Al3Fe5 (Cmmm): the strain along [001] under uniaxial stress that gives a density of 6.77 g/cm³ within 0.01 g/cm³ is sought. Each run uses PBEsol in VASP. The available settings are -1.5, -0.75, 0, +0.75 and +1.5 %, and no others can be run.

The starting run, at 0 %, yields 6.72 g/cm³. As stretching a crystal usually lowers its density, a value that is too low calls for a step toward -0.75 %. That run gives 6.74 g/cm³. Drawing a line through the last two results gives about -1.87 %. At -1.5 % the result is 6.77 g/cm³. Close enough to the target of 6.77 g/cm³. Search finished.